Here the search runs over 10 crystals of space group Pmma. The aim is a formation energy of -0.6128 eV/atom, within 0.0900 eV/atom, and each candidate is calculated separately with WC in SIESTA.

The table below lists the mean nearest-neighbour distance of each candidate, as known from earlier calculations.

```
candidate  mean nearest-neighbour distance (Å)
HgTe2I                                  2.8895
ZrTiGe2                                 2.6975
Sr2SO                                   2.6996
AsTe2I                                  2.8578
HfTiSiGe                                2.6850
HfWO5                                   1.9163
Ba2SO                                   2.8510
SbTe2I                                  2.9298
Pb2SO                                   2.6947
TiWO4                                   1.9288
```

Within crystals of space group Pmma, earlier results show a larger mean nearest-neighbour distance mostly paired with a higher formation energy, and this is what guides the choice here.

1. For Pb2SO, the first candidate, the calculation gives a formation energy of -0.7059 eV/atom.
2. Since the value is too low, the next candidate is ZrTiGe2, with a larger mean nearest-neighbour distance of 2.6975 Å. Its result is -0.5857 eV/atom.

This crystal is therefore the one we were looking for.